### A screen of crystals of space group P2_1/c by band gap

Using LDA in VASP 6.6.1, we calculate the band gap of 10 crystals of space group P2_1/c one by one until one reaches 3.540 eV, within 0.100 eV. Before these calculations, the structures had been relaxed with another method, r2SCAN. Each candidate's mean atomic mass is known from the start and appears in the following table.

| candidate | mean atomic mass (u) |
|---|---|
| ZrO2 | 41.1 |
| TaRuS4 | 68.4 |
| Al2AuPt | 111.5 |
| NbVSe4 | 76.6 |
| TaFeO4 | 50.1 |
| Y2Si2O7 | 31.5 |
| HgP4 | 64.9 |
| RhSb2 | 115.5 |
| SrSnS2 | 67.6 |
| Sb2O5 | 46.2 |

For crystals of space group P2_1/c, previous results suggest a simple guide: where the mean atomic mass is higher, the band gap is mostly smaller. The candidates are picked with this in mind. The first candidate is SrSnS2, with a band gap of 1.179 eV. Because this is too low, we try Y2Si2O7, which has a lower mean atomic mass (31.5 u), and obtain 4.803 eV. The last two points, on a straight line, reach the target at a mean atomic mass near 44.1 u. The nearest candidate still untried is Sb2O5 (46.2 u), which gives 0.492 eV. A linear estimate from the last two results places the target near a mean atomic mass of 35.8 u. The closest remaining candidate is ZrO2, at 41.1 u. It gives 3.539 eV. With this result the search is complete, and this is the crystal that was looked for.